To find the biaxial strain in its plane giving ZrTiPtS6 (single layer) an electron affinity of 5.204 eV (tolerance 0.005 eV), a series of RPBE calculations was run in GPAW. The input structures were relaxed with r2SCAN prior to this work. Calculations are available only at the following settings: 0, +0.75, +1.5 and +3 %.

The first run, at 0 %, gives 5.144 eV. Starting from an end setting gave a result that is too low. The search therefore proceeds in the one direction left open, to +1.5 %, where the result is 5.201 eV. The result is within the tolerance, so no further runs are needed. Total: two runs.